**Determination of the biaxial strain in the (001) plane that sets the mean nearest-neighbour distance of AlCo (CsCl type)**

Target: a mean nearest-neighbour distance of 2.4622 Å for AlCo (CsCl type), within 0.0020 Å. Variable: biaxial strain in the (001) plane. Method: r2SCAN in the unnamed plane-wave code. The available settings are restricted to -1.6, -0.8, 0, +0.8 and +1.6 %.

Run 1 is made at 0 %. Result: 2.4447 Å.

So far the result is too low. It is known that stretching a crystal usually moves its atoms apart. The next setting is therefore +0.8 %, and it yields 2.4534 Å.

A straight line through the last two runs reaches the target at about +1.61 %. The nearest available setting is +1.6 %, which gives 2.4625 Å.

This is within the tolerance of the target, and the search stops after three runs.